# Locating the strain along [11-20] under uniaxial stress that yields a desired volume per atom for CdBr2 (R-3m)

This section locates the strain along [11-20] under uniaxial stress at which the calculated volume per atom of CdBr2 (R-3m) equals 29.306 Å³, within 0.030 Å³. All runs use PET-OMat-S+D3(BJ) in UPET 0.3.1. Only the settings 0, +1.5, +3 and +4.5 % are admissible for the calculations.

We start at +4.5 % and obtain 29.751 Å³. +3 % is chosen next because the value is too high and stretching a crystal usually gives it more volume. This run gives 29.570 Å³.

Drawing a straight line through the last two results points to about +0.8 %. The run at +1.5 %, closest to this, gives 29.401 Å³. Linear estimation from the two latest runs gives about +0.7 %. The nearest available setting is 0 %, which returns 29.229 Å³. Neither 0 % nor +1.5 %, which are neighbours in the set of available settings, reaches the target of 29.306 Å³ within the tolerance, although their results lie on opposite sides of it. 0 % gives the closest value, 29.229 Å³. A linear estimate places the target at roughly +0.7 %.